## Finding the pressure that gives Sc2O3 (R-3c) a desired lattice parameter a

At which pressure does the lattice parameter a of Sc2O3 (R-3c) come to 5.359 Å, within 0.002 Å? We settle this by calculations with MACE-MPA-0 in MACE. Calculations are available only at the following settings: 0, 2, 4 and 6 GPa.

We begin at 2 GPa and obtain 5.343 Å. The value so far is too low. Since pressure usually shortens the lattice parameters, the next setting to try is 0 GPa, which gives 5.360 Å. This is within the tolerance, so 0 GPa, with 5.360 Å, answers the question after two runs.